## Searching crystals that contain silicon for a target elastic constant C11

The question here is which of the 11 crystals that contain silicon comes to an elastic constant C11 of 439 GPa, to within 10 GPa. Calculations are done one candidate at a time, with PET-MAD-S 1.6 in UPET.

Values of mean nearest-neighbour distance from earlier calculations are listed for every candidate below.

```
candidate  structure  mean nearest-neighbour distance (Å)
Mo2SiP         P-6m2                                2.457
ZnSiAsP          R3m                                2.324
Si3Sn4Pb9       P3m1                                2.781
NiSi2       fluorite                                2.325
SiSn2Pb         P3m1                                2.695
SiC             R-3m                                1.753
Si7C           I-42m                                2.093
ZnSiO3           R3c                                1.816
Sc2AgSiN4      P-6m2                                1.971
Si7SnC8          R3m                                1.892
IrSi           P2_13                                2.436
```

Earlier results for crystals that contain silicon show that those with a larger mean nearest-neighbour distance mostly have a lower elastic constant C11, and this guided the choice of candidates.

1. Starting with NiSi2, the calculated elastic constant C11 is 262 GPa.
2. To bring the value up, a candidate with a smaller mean nearest-neighbour distance is needed. Sc2AgSiN4, whose mean nearest-neighbour distance is 1.971 Å, gives 153 GPa.
3. Contrary to the rule of thumb, Sc2AgSiN4 ended up further from the target. Evidently mean nearest-neighbour distance is not all that counts. The search goes on. To bring the value up, a candidate with a smaller mean nearest-neighbour distance is needed. SiC, whose mean nearest-neighbour distance is 1.753 Å, gives 434 GPa.

This crystal meets the target within the tolerance, and the search finished after three runs.